**Search over biaxial strain in the (0001) plane for a target band gap of GaIn3O6 (R3)**

The aim is a band gap of 2.119 eV for GaIn3O6 (R3), within 0.009 eV, and the biaxial strain in the (0001) plane needed for it is determined by calculation (SCAN, VASP 6.6.1). The structures used here had been relaxed beforehand with PBEsol. Only the settings -2.4, -1.6, -0.8 and 0 % are available for the runs.

A first run was made at 0 %, giving 1.974 eV.

As the value from the first run, made at the edge of the available settings, was too low, only settings on one side are left to be considered. The run with -1.6 % gives 2.115 eV.

This agrees with the target of 2.119 eV within the tolerance. The search is therefore completed, after two runs.